**Biaxial strain in its plane as a route to a target minimum direct gap in Re2WSe3S3 (single layer)**

Which biaxial strain in its plane gives Re2WSe3S3 (single layer) a minimum direct gap of 0.493 eV, within 0.005 eV, is determined here by calculations with PBE in CP2K. Runs could be performed at -2, -1, 0, +1 and +2 % and at no other settings.

At 0 %, the first run yields 0.468 eV. This is too low, and one run does not show which way to go, so a second run is made at -1 %. It gives 0.440 eV. On a straight line through the two latest results, the target falls at about +0.9 %, and the run at +1 %, the nearest available setting, gives 0.490 eV. That result is within the tolerance, and no further runs were needed.

Listed below, in order of execution, are all the runs discussed so far.

```
strain (%)  minimum direct gap (eV)
0                             0.468
-1                            0.440
1                             0.490
```